Task: find the pressure at which NbAl6W (P4/mmm) has a volume per atom of 15.4 Å³ (tolerance 0.1 Å³). Calculations are run with PET-OMat-S in UPET. Calculations can be carried out at 0, 4, 8, 12 and 16 GPa and at no other settings.

The first run is made at 0 GPa. Result: 15.6 Å³. The value so far is too high. Since pressure lowers the volume per atom, the next setting was taken on the side this indicates: 8 GPa, which gave 14.8 Å³. Bracketed by 0 GPa and 8 GPa, the target is next sought at 4 GPa: 15.1 Å³. No setting meets the tolerance. The target of 15.4 Å³ lies between the results for 0 GPa and 4 GPa, which are neighbouring settings, but neither result is close enough. The closest is 0 GPa, with 15.6 Å³. A straight line between the two results reaches the target at about 1.6 GPa.